We ask at which pressure the band gap of HfSn3O8 (P2) reaches 3.588 eV, within 0.030 eV, and answer with r2SCAN calculations in VASP. Runs are available at 0, 3, 6 and 12 GPa and at no other setting.

At 0 GPa, the first calculation yields 3.025 eV. Because the first run sits at an extreme setting and falls short of the target, every remaining candidate lies on one side of it. The next run uses 6 GPa and yields 3.324 eV. The linear estimate from the last two runs points to about 11.3 GPa, so we run at 12 GPa, the closest available setting. It yields 3.591 eV. The setting 12 GPa gives 3.591 eV and so meets the target. We stop after three runs.